From a set of 11 crystals of space group P3m1, a crystal with an effective hole mass of 0.23 mₑ, allowing a deviation of 0.05 mₑ, is to be found. Each candidate is calculated individually in ABINIT at the PBEsol level. The band gap of each candidate, known from earlier calculations, is listed below.

| candidate | band gap (eV) |
|---|---|
| Al2InAs3 | 0.8 |
| MgBeSe2 | 2.6 |
| MgCd5Se4S2 | 0.8 |
| Al2InSb3 | 0.7 |
| YAlN2 | 1.8 |
| Al2InP3 | 1.2 |
| YAl7N8 | 2.6 |
| GaAl3As4 | 1.0 |
| YAlO3 | 2.9 |
| Zn2TeSe | 0.5 |
| Al3AsP2 | 1.2 |

Earlier results for crystals of space group P3m1 show that those with a larger band gap mostly have a larger effective hole mass. This is used to guide the choice of candidates.

1. The calculation of Al2InAs3 is carried out first and gives 0.15 mₑ.
2. A larger band gap is sought in the next candidate because the last result lies below the target. This leads to Al2InP3, with 1.2 eV, which gives 0.30 mₑ.
3. Drawing a straight line through the last two points, the target should sit near a band gap of 1.0 eV. GaAl3As4 is nearest among those left, with 1.0 eV, and comes out at 0.21 mₑ.

With this result inside the tolerance, the crystal is identified as the one sought, after three runs.